## Determination of the strain along [001] under uniaxial stress at which Ti3Mo5N8 (Pmm2) reaches a specified volume per atom

The following runs, performed with PBE in Quantum ESPRESSO 7.5, seek the strain along [001] under uniaxial stress that brings the volume per atom of Ti3Mo5N8 (Pmm2) to 9.974 Å³, with a tolerance of 0.020 Å³. Calculations are available only at the following settings: -1.5, 0, +1.5 and +3 %.

Starting at 0 %, the value obtained is 9.923 Å³. So far the result is too low. It is known that stretching a crystal usually gives it more volume. The search therefore moves to +1.5 %, which yields 10.009 Å³. Between the neighbouring settings 0 % and +1.5 % the result passes the target of 9.974 Å³, but neither setting comes within the tolerance. The setting +1.5 % gives the closest value, 10.009 Å³. Interpolating linearly, the target would be reached at roughly +0.9 %.